This exercise finds the pressure giving MgZnGeSnO6 (R3) a minimum direct gap of 2.49 eV, within 0.01 eV. All runs are PBEsol calculations in VASP. Only the settings 0, 2, 4 and 6 GPa are available for runs.

At 6 GPa, the first calculation yields 2.67 eV. The first result, taken at an end of the range, was too high. This leaves only one direction open. Running with 2 GPa gives 2.56 eV. The last two runs define a line that meets the target near -0.5 GPa. Running at 0 GPa, the nearest setting, gives 2.49 eV. This meets the target of 2.49 eV within the tolerance, and the search stops.